To find the biaxial strain in the (100) plane that gives Ce2TeS (P4/mmm) a volume per atom of 26.12 Å³ (within 0.03 Å³), I ran VASP 6.6.1 with PBEsol at several settings. The calculations can only be done at -1, -0.5, 0, +0.5 and +1 %, so those are the values to pick from.

The first run, at -0.5 %, gave 26.30 Å³. The value so far is too high. We know that stretching a crystal usually gives it more volume. So I tried -1 % next. It gives 26.14 Å³. This lies within the tolerance of the target. The search took two runs.